At what pressure does the density of Tl (hcp) come to 11.89 g/cm³, give or take 0.06 g/cm³? This search answers the question with r2SCAN calculations run in GPAW. Runs are available at 0, 0.5, 1 and 2 GPa and at no other settings.

We begin at 1 GPa and obtain 11.70 g/cm³.
The value obtained so far is too low. Since pressure raises the density, the next run uses 2 GPa, which gives 12.00 g/cm³.
No setting reaches the target of 11.89 g/cm³. It lies between the results for the neighbouring settings 1 GPa and 2 GPa, but neither is within the tolerance. The closest is 2 GPa, with 12.00 g/cm³. A straight line between the two results would reach the target at about 1.63 GPa.